Finding the biaxial strain in the (001) plane that gives Al2GaAs3 (Imm2) the wanted volume per atom

Goal: find the biaxial strain in the (001) plane at which Al2GaAs3 (Imm2) has a volume per atom of 22.44 Å³, give or take 0.02 Å³. Method: GFN1-xTB in tblite. The runs are limited to the following settings: 0, +1, +2 and +3 %.

Run 1 at +2 % comes out at 22.78 Å³.

Stretching a crystal usually gives it more volume. Given that the value is too high, +1 % is the sensible next setting, and it gives 22.62 Å³.

A linear estimate gives about −0.1 %. The closest available setting is 0 %, with 22.44 Å³.

That is within the tolerance, so the search stops here.

For reference, these are all the runs from this search, in the order they were carried out.

| strain (%) | volume per atom (Å³) |
|---|---|
| 2 | 22.78 |
| 1 | 22.62 |
| 0 | 22.44 |